## Matching a target band gap across crystals of two elements

We search 10 crystals of two elements for a band gap of 3.042 eV within 0.100 eV, calculating each candidate separately with HSE03 in VASP 6.6.1. The calculations start from structures already relaxed with PBEsol.

The mean atomic mass is available in advance for every candidate and appears in the table below.

```json
[
  {"candidate": "RuP2", "structure": "Pnnm", "mean atomic mass (u)": 54},
  {"candidate": "NaH", "structure": "rock salt", "mean atomic mass (u)": 12},
  {"candidate": "SnO2", "structure": "P1", "mean atomic mass (u)": 50},
  {"candidate": "CdSe", "structure": "wurtzite", "mean atomic mass (u)": 96},
  {"candidate": "SnC", "structure": "zinc blende", "mean atomic mass (u)": 65},
  {"candidate": "WSe3", "structure": "P6/mmm", "mean atomic mass (u)": 105},
  {"candidate": "TiO2", "structure": "P4_2/mnm", "mean atomic mass (u)": 27},
  {"candidate": "Ge7Sn5", "structure": "Cm", "mean atomic mass (u)": 92},
  {"candidate": "CdSb2", "structure": "Pna2_1", "mean atomic mass (u)": 119},
  {"candidate": "CdP2", "structure": "I4_122", "mean atomic mass (u)": 58}
]
```

Among crystals of two elements, a higher mean atomic mass mostly goes with a smaller band gap, according to earlier results. The search uses this to pick candidates.

The search begins with SnC, which gives 1.462 eV.

The result falls short of the target. We pick TiO2, with a lower mean atomic mass of 27 u, and obtain 3.098 eV.

After two runs, TiO2 reaches 3.098 eV, within the tolerance.